# Adjustment of pressure to set the density of SrSnO3 (cubic perovskite)

This section finds, by PBEsol calculations in Quantum ESPRESSO, the pressure at which the density of SrSnO3 (cubic perovskite) comes within 0.03 g/cm³ of 6.83 g/cm³. Calculations are available only at 0, 4, 8 and 16 GPa.

An initial calculation at 4 GPa gives 6.46 g/cm³. The result is too low. The next setting, 16 GPa, was taken on the side indicated by the fact that pressure raises the density. It gave 6.85 g/cm³. This is within the tolerance of the target, and the search ends. The setting for exactly 6.83 g/cm³, interpolated from the runs, is about 15.38 GPa.